The aim is to find the share of Cd replaced by Mg at which Cd3Cu3P4 (P-43m) has a density of 3.65 g/cm³ to within 0.10 g/cm³. Each run is a PBEsol calculation in VASP. No settings other than 0, 33.3, 66.7 and 100 % can be run.

The first run, at 0 %, gives 5.93 g/cm³. Too high a value from the first run, made at the outermost setting, leaves one side to search. Running 33.3 % next yields 5.19 g/cm³.

The change was in the right direction but too small, so the next run is at 66.7 %. It gives 4.45 g/cm³. The direction is right, so the search continues further, to 100 %, and obtains 3.68 g/cm³. That matches the target of 3.65 g/cm³ within the tolerance, and the search stops here.